Choosing the thickness of a film with (111) faces for a target surface energy in Ru (fcc)

The task is to find the thickness of a film with (111) faces at which the surface energy of Ru (fcc) reaches 2.265 J/m², within 0.008 J/m². We answer this with MACE-MPA-0 calculations in MACE 0.3.16. You can pick from 4.4, 8.8, 13.2 and 17.6 Å, and no other settings are possible for the runs.

At 13.2 Å, our first calculation gives 2.307 J/m². That is too high. One run does not tell us which way to go, so we make a second run at 8.8 Å, which gives 2.266 J/m². The run at 8.8 Å gives 2.266 J/m², which is within tolerance. The search took two runs.